### Selection among crystals that contain phosphorus of a crystal with a prescribed formation energy

The following question is considered: which of 9 crystals that contain phosphorus has a formation energy of -0.15 eV/atom, within 0.02 eV/atom? The formation energy is obtained with LDA in SIESTA, one candidate after another. Values of the mean atomic mass, known beforehand for every candidate, are collected in the following table.

```
candidate            mean atomic mass (u)
Al3Ga2As3P2 (R3m)                      51
CuAu2PS4 (I-4)                         77
Al2BP3 (Imm2)                          26
InP2BrO4 (P4/mmm)                      40
Al2Ga3InP3N3 (P31m)                    43
WPI (P-6m2)                           114
Ga2SbP (R3m)                           73
BaAu2AsP (I4mm)                       127
Ga4InSb3P2 (Imm2)                      82
```

For crystals that contain phosphorus, a higher mean atomic mass has mostly been found to go with a higher formation energy in earlier results, and the choice of the next candidate is guided accordingly.

The search begins with Al2Ga3InP3N3, and its formation energy is found to be -0.62 eV/atom. To raise the result, a crystal with a higher mean atomic mass is required, and Ga4InSb3P2, with 82 u, is selected. It gives -0.16 eV/atom. This crystal is therefore the one that was sought, and the search ends.